### Crystals that contain mercury: screening for a given Debye temperature

Which of these 11 crystals that contain mercury has a Debye temperature of 179 K, within 3 K? I calculated the Debye temperature with Stillinger-Weber in LAMMPS 22 Jul 2025, one candidate at a time.

The mean nearest-neighbour distance of each candidate is already known from earlier calculations, and I list it in the table below.

| candidate | structure | mean nearest-neighbour distance (Å) |
|---|---|---|
| ZnHg4Se5 | R3m | 2.5719 |
| CdHgSeS | I-4m2 | 2.5606 |
| CdHg3SeS3 | Amm2 | 2.5419 |
| Hg4Te3Se | P-4m2 | 2.7419 |
| Zn2CdHgTe2Se2 | Pm | 2.5484 |
| ZnCd2HgTe4 | P3m1 | 2.7342 |
| Hg4Se3S | P-43m | 2.5812 |
| ZnHg5SeS5 | P2 | 2.4760 |
| Zn2Hg2Te3S | Pm | 2.5696 |
| Zn4HgTe5 | Imm2 | 2.6559 |
| Hg6Te3Se2S | P3m1 | 2.6525 |

Earlier results for crystals that contain mercury show that those with a larger mean nearest-neighbour distance mostly have a lower Debye temperature. I used this to guide the choice.

I began with CdHgSeS and got 229 K.

That is too high, so next is a crystal with a larger mean nearest-neighbour distance: ZnCd2HgTe4, with 2.7342 Å. It gives 178 K.

This crystal is the match, and the search is finished after two runs.